The question is at which biaxial strain in the (010) plane the density of TaWSi4 (C2/m) reaches 9.472 g/cm³, within 0.020 g/cm³. Calculations with PBE in Quantum ESPRESSO 7.5 provide the answer. Calculations are available only at -1.2, 0, +1.2 and +2.4 %, so the search is confined to these settings.

The value obtained at 0 %, the starting point, is 9.313 g/cm³.

It is known that stretching a crystal usually lowers its density. As the result so far was too low, the search continued with -1.2 %, yielding 9.458 g/cm³.

This lies within the tolerance, and the search ended there.